Here the target is an electron affinity of 3.71 eV for Mg2SnS3 (P-3m1), within 0.02 eV, and the quantity we vary is the thickness of a film with (10-10) faces. Calculations are done with optB86b-vdW in VASP. Before the calculations, all structures were relaxed with a different method, r2SCAN. Keep in mind that calculations are available only at 6.6, 9.8, 13.1 and 16.4 Å, so the answer has to be one of these settings.

The calculation at 9.8 Å comes out at 3.47 eV. The result falls short of the target. A second point is needed to see the trend, and at 16.4 Å we find 3.36 eV. Moving away from the target tells us to reverse. A run at 6.6 Å yields 3.71 eV. This meets the target of 3.71 eV within the tolerance, so no further runs are needed.